Here is a search problem. For TiNbSiGe (Cm), at which thickness of a film with (010) faces does the work function come to 4.18 eV within 0.01 eV? The runs use r2SCAN in the unnamed plane-wave code. Keep in mind that results can be obtained for 3.6, 5.4, 7.2 and 9.1 Å only, so those are the settings we can check.

The first run, at 7.2 Å, gives 4.20 eV. The value is above the target, but a single run does not show the direction. A second run at 5.4 Å gives 4.18 eV. We are within the tolerance now, and the search stops.